We want a crystal with a volume per atom of 29.720 Å³, to within 0.700 Å³, from a list of 14 crystals that contain gallium. The calculations, with LDA in SIESTA 5.4.2, go one candidate at a time.

Each candidate comes with a known mean atomic mass, as listed here.

```
candidate           mean atomic mass (u)
Al2Ga2InSb5 (Cm)                   91.70
GaBSb2 (C2/m)                      81.01
Ga2In3As3P2 (R3m)                  77.06
GaInAs2 (R3m)                      83.60
Ga2In2Sb3As (Pmm2)                101.16
GaInAsP (Pmc2_1)                   72.61
GaS (P6_3/mmc)                     50.89
MgGaInO4 (R3m)                     38.98
AlGaSe3 (R-3)                      66.72
Y2GaInO6 (P-6m2)                   45.83
Al2Ga2InN5 (Cm)                    37.83
Ga4In2As5P (Cm)                    76.18
YAl2GaN4 (Cm)                      33.58
Al2GaInSe6 (P-3m1)                 71.23
```

In earlier results for crystals that contain gallium, the mean atomic mass and the volume per atom have mostly risen together, so that a higher mean atomic mass meant a larger volume per atom. The search follows this trend. For Y2GaInO6, tried first, the volume per atom is 12.947 Å³. The last result lies below the target, which calls for a higher mean atomic mass. The candidate Ga2In2Sb3As, at 101.16 u, yields 29.349 Å³. This result is within the tolerance, and so this crystal is the answer to the search.